The search covers 12 crystals of space group P4/mmm, looking for one with a heat capacity at 300 K of 23.79 J/(K·mol of atoms), within 0.10 J/(K·mol of atoms). Each candidate is calculated separately with PBEsol in VASP.

The following table lists the mean nearest-neighbour distance of the candidates, known from earlier calculations.

| candidate | mean nearest-neighbour distance (Å) |
|---|---|
| Al3Cu | 2.6341 |
| VPt | 2.6693 |
| CaPbTe2 | 3.1903 |
| NaSn | 3.1854 |
| NbAlIr2 | 2.6345 |
| AlCoCu2 | 2.4660 |
| La2PTe | 3.0939 |
| Hf3TiN4 | 2.1711 |
| Mg2AgAu | 2.8283 |
| Mg4GeSn | 2.8110 |
| NaPb | 3.3300 |
| Al2RuOs | 2.5862 |

Among crystals of space group P4/mmm, a larger mean nearest-neighbour distance has mostly gone with a higher heat capacity at 300 K in earlier results, and the search uses this to pick candidates.

First up is NaPb, which gives 25.92 J/(K·mol of atoms). The result is too high. Aiming lower, we pick a candidate with a smaller mean nearest-neighbour distance, namely Mg2AgAu with 2.8283 Å, and obtain 24.71 J/(K·mol of atoms). The last two results, taken along a straight line, suggest a mean nearest-neighbour distance of about 2.4468 Å. Among the remaining candidates, AlCoCu2 with 2.4660 Å lies closest. Its result is 23.49 J/(K·mol of atoms). A straight-line estimate from the last two runs calls for a mean nearest-neighbour distance of around 2.5551 Å. Next comes Al2RuOs, the nearest remaining candidate at 2.5862 Å, which gives 22.94 J/(K·mol of atoms). With Al2RuOs, the result drifts away from the target instead of toward it, so factors besides mean nearest-neighbour distance play a part. The search moves on. Since the result is too low, the search turns to Mg4GeSn, whose mean nearest-neighbour distance is larger at 2.8110 Å. Its result is 23.84 J/(K·mol of atoms). This is the crystal the search was looking for, found after five runs.